**Selection from crystals of four elements by maximum zone-centre phonon frequency without LO shift**

Calculations with PET-OMat-S in UPET 0.3.1 are made one candidate at a time to find which of 10 crystals of four elements has a maximum zone-centre phonon frequency without LO shift of 265.2 cm⁻¹, within 20.0 cm⁻¹.

Values of mean nearest-neighbour distance for all candidates are available from previous calculations:

| candidate | structure | mean nearest-neighbour distance (Å) |
|---|---|---|
| Sc3Al2InN6 | C2 | 2.1374 |
| HfNi2PtSi4 | Pm | 2.3742 |
| Mg4Pb4SeS7 | Cm | 2.5841 |
| Ta2NbAsO10 | Pm | 1.8739 |
| Al3CoPtRu | P4mm | 2.5496 |
| Zr3HfC2N2 | Pmm2 | 2.2963 |
| Ti2TaNbRu4 | P4/mmm | 2.7055 |
| Ti2CrMo5N8 | P3m1 | 2.1260 |
| CdSnSeO2 | P4/mmm | 2.3284 |
| Al3GaSb3As | R3m | 2.6119 |

The choice of candidates follows a trend seen in earlier results for crystals of four elements, where a larger mean nearest-neighbour distance mostly goes with a lower maximum zone-centre phonon frequency without LO shift.

The first candidate is Sc3Al2InN6, with a calculated maximum zone-centre phonon frequency without LO shift of 649.0 cm⁻¹.

This is above the target, so the next candidate has a larger mean nearest-neighbour distance: Al3GaSb3As, with a mean nearest-neighbour distance of 2.6119 Å. It gives 347.1 cm⁻¹.

The value lies above the target, so Ti2TaNbRu4, whose mean nearest-neighbour distance is larger at 2.7055 Å, is calculated next. It gives 259.3 cm⁻¹.

This crystal therefore meets the criterion, and the search stops after three runs.